The maximum zone-centre phonon frequency without LO shift of SiSe2 (Ibam) is to be brought to 502.00 cm⁻¹, within 0.90 cm⁻¹, by choosing the biaxial strain in the (100) plane. The calculations use VASP with r2SCAN+D3(BJ). Calculations can be done at -1.5, 0, +1.5 and +3 % and at no other setting.

A first calculation at 0 % yields 507.76 cm⁻¹. The value is too high. Since a single run does not show the direction, a second one follows at +1.5 % and gives 502.25 cm⁻¹. This agrees with 502.00 cm⁻¹ to within the tolerance, and the search is complete.